For SrCaO2 (R-3m), the pressure is sought at which the density comes to 4.36 g/cm³, with a tolerance of 0.01 g/cm³. Each run uses rigid-ion Morse as implemented in LAMMPS. The available runs are restricted to the settings 0, 2, 4 and 6 GPa.

The search starts at 2 GPa, where the result is 4.45 g/cm³.
It is known that pressure raises the density. With the present value too high, the appropriate next setting is 0 GPa, and it gives 4.36 g/cm³.
This meets the target within the tolerance, and the search is concluded.